It was to be determined which of 11 crystals that contain lithium has a band gap of 3.21 eV within 0.20 eV. Candidates were calculated one after the other using PySCF 2.15.1 at the PBE level. All structures had been relaxed previously, using PBEsol.

For all candidates, the mean atomic mass was known beforehand. The values are given below.

```json
[
  {"candidate": "Li2AuSb", "structure": "F-43m", "mean atomic mass (u)": 83.15},
  {"candidate": "LiNbO3", "structure": "R3c", "mean atomic mass (u)": 29.57},
  {"candidate": "Li2CuSb", "structure": "F-43m", "mean atomic mass (u)": 49.80},
  {"candidate": "Li2TaNbO6", "structure": "I4mm", "mean atomic mass (u)": 38.37},
  {"candidate": "LiZr", "structure": "P4/nmm", "mean atomic mass (u)": 49.08},
  {"candidate": "NaLiO", "structure": "half-Heusler", "mean atomic mass (u)": 15.31},
  {"candidate": "NaLi7O4", "structure": "P-43m", "mean atomic mass (u)": 11.30},
  {"candidate": "LiPt3", "structure": "Cu3Au type", "mean atomic mass (u)": 148.05},
  {"candidate": "LiH", "structure": "rock salt", "mean atomic mass (u)": 3.97},
  {"candidate": "LiTbBi", "structure": "half-Heusler", "mean atomic mass (u)": 124.95},
  {"candidate": "NaLiH2", "structure": "P4/mmm", "mean atomic mass (u)": 7.99}
]
```

Since, for crystals that contain lithium, a higher mean atomic mass has mostly been accompanied by a smaller band gap in earlier results, candidates are chosen with this in view.

The search was started with Li2TaNbO6. Its band gap was found to be 1.95 eV. Since the last result was too low, a candidate with a lower mean atomic mass was taken. For LiH (3.97 u), 3.13 eV was obtained. The target of 3.21 eV is thus met within the tolerance, and the search is concluded after two runs.